We seek, among 13 crystals of space group P6/mmm, one with a volume per atom of 8.75 Å³ (tolerance 0.90 Å³). Candidates are calculated one by one with PBE in VASP 6.6.1. Known values of mean atomic mass for the candidates:

| candidate | mean atomic mass (u) |
|---|---|
| InSbO2 | 67.14 |
| Ba5Y3 | 119.17 |
| Ag3BrCl2 | 79.07 |
| La2TaO2 | 98.15 |
| AlH4 | 6.20 |
| Mg3Te | 50.13 |
| Ti2Al | 40.91 |
| Sr2Re | 120.48 |
| ScF | 31.98 |
| TlSe2 | 120.77 |
| NaAl2 | 25.65 |
| DyGaH4 | 39.38 |
| Al3N | 23.74 |

Earlier results for crystals of space group P6/mmm show that those with a higher mean atomic mass mostly have a larger volume per atom. This guides the choice.

The first candidate is Sr2Re. Its volume per atom comes out at 25.59 Å³. The result is too high, so a crystal with a lower mean atomic mass comes next: Ti2Al, with a mean atomic mass of 40.91 u. It gives 16.27 Å³. The value is too high. Moving to a lower mean atomic mass, AlH4 (6.20 u) gives 8.72 Å³. This is the crystal we were looking for, so the search ends here.